**Screening of crystals that contain ruthenium for electron–phonon coupling constant**

The objective is to find, among 13 crystals that contain ruthenium, a crystal whose electron–phonon coupling constant is 0.09 within 0.02. Each candidate is calculated separately with r2SCAN in the unnamed code.

Values of the Drude plasma energy from earlier calculations are available for all candidates and are tabulated below.

```
candidate  structure  Drude plasma energy (eV)
RhRu         WC type                     7.721
Al2PtRu       P4/mmm                     4.974
HfRu       CsCl type                     4.165
PtRu2      CdI2 type                     8.168
Al3NiIrRu       P3m1                     4.563
RhRu          P4/nmm                     9.076
PtRu         WC type                     6.754
TiAlRu2      Heusler                     4.818
AlRu       CsCl type                     8.025
PtRu2           Immm                     7.134
V5Ru            Cmmm                     6.068
RuMoGe         P-6m2                     4.855
Al2Ru         P4/mmm                     6.533
```

For crystals that contain ruthenium, earlier results indicate that the electron–phonon coupling constant is mostly larger where the Drude plasma energy is higher. This trend is used to select the next candidate. Starting with PtRu2 (Immm), the calculation yields an electron–phonon coupling constant of 0.41. With the result too high, a candidate with a lower Drude plasma energy is selected, namely TiAlRu2 at 4.818 eV. It yields 0.52. The calculation for TiAlRu2 runs against the rule of thumb, moving the result away from the target. Other influences besides the Drude plasma energy must be present. The search continues. Since the result exceeds the target, the next candidate should have a lower Drude plasma energy. This is HfRu (4.165 eV), which gives 0.10. This is the crystal that was sought, and the search ends.